**A search over the biaxial strain in the (0001) plane for a target mean nearest-neighbour distance of Al5BN6 (R3)**

The aim is to find the biaxial strain in the (0001) plane at which the mean nearest-neighbour distance of Al5BN6 (R3) equals 1.7580 Å to within 0.0008 Å. I use PBEsol calculations carried out with Quantum ESPRESSO. The settings available to me were -0.5, 0, +0.5 and +1 %, and I have no results in between.

I begin at 0 %, where I find 1.7605 Å. At this point my result was too high. It is known that stretching a crystal usually moves its atoms apart, so the next setting I chose was -0.5 %, and it yielded 1.7563 Å. No setting met the target. The target of 1.7580 Å lies between the results for -0.5 % and 0 %, which are neighbouring settings, but neither result is within the tolerance. The closest is -0.5 %, with 1.7563 Å. A linear interpolation between the two suggests the target would be reached at about -0.30 %.